Target band gap: 2.600 eV, within 0.100 eV. Candidates: 14 crystals that contain aluminium. Calculated one by one, r2SCAN, VASP 6.6.1. Note on geometry. Relaxed earlier with PBEsol, a different method.

Mean atomic mass for all candidates, known beforehand:

\begin{tabular}{lrr}
\hline
candidate & structure & mean atomic mass (u) \\
\hline
AlIn5N6 & P31m & 57.09 \\
Al3GaSb4 & P-43m & 79.71 \\
Al3Sb3As4N2 & P3m1 & 64.49 \\
Al5NiCuPt2 & P3m1 & 71.92 \\
Al2NiRu & Cmmm & 53.43 \\
Y2TiAlN4 & P-42m & 38.59 \\
Al4AsP3 & Amm2 & 34.47 \\
YAl3Ga2N6 & P3m1 & 32.78 \\
YAlN2 & Pm & 35.98 \\
AlInO3 & C2/m & 37.96 \\
Sc2AlIn2N5 & R3m & 41.66 \\
KAl2TlCl8 & Cmmm & 48.42 \\
Al2SnPbO6 & Fm-3m & 47.59 \\
AlNi & P4/nmm & 42.84 \\
\hline
\end{tabular}

For crystals that contain aluminium, a higher mean atomic mass mostly goes with a smaller band gap. That is from earlier results. We use it to pick the next candidate.

Run 1 is Y2TiAlN4. Its band gap comes out at 0.000 eV. Too low a result points to a lower mean atomic mass, and YAl3Ga2N6, at 32.78 u, is calculated next, yielding 2.552 eV. So this crystal meets the target of 2.600 eV. Search finished after two runs.